Among 10 crystals of three elements, the aim is to find one with a formation energy of -0.344 eV/atom, within 0.050 eV/atom, by calculating the formation energy with LDA in the unnamed plane-wave code for one candidate after another. Listed below is the mean atomic mass of every candidate, which is known in advance.

| candidate | mean atomic mass (u) |
|---|---|
| AlCo2Mo (Heusler) | 60 |
| LaNiSi (I4_1md) | 75 |
| Ga5As3P2 (R3m) | 64 |
| Co4Ni3Cu (Pmmm) | 59 |
| Ga2AgAs2 (Cmmm) | 79 |
| YAl3N4 (Pm-3m) | 28 |
| NbReS4 (P-6m2) | 68 |
| Sc3GaO6 (R3) | 30 |
| Fe3OsB8 (Amm2) | 37 |
| NiAu2Pt (P-6m2) | 162 |

Earlier results for crystals of three elements show that those with a higher mean atomic mass mostly have a higher formation energy, which guides the choice among these candidates.

First comes Sc3GaO6, with a formation energy of -3.440 eV/atom.

That is too low, so a crystal with a higher mean atomic mass comes next: NiAu2Pt, whose mean atomic mass is 162 u. It gives 0.127 eV/atom.

Since the result is too high, the next candidate has a lower mean atomic mass. This is Ga2AgAs2, at 79 u, and it gives 0.119 eV/atom.

That is too high, so a crystal with a lower mean atomic mass comes next: Ga5As3P2, whose mean atomic mass is 64 u. It gives -0.350 eV/atom.

Since this is within the tolerance of the target value, this crystal is the one that was looked for, found after four runs.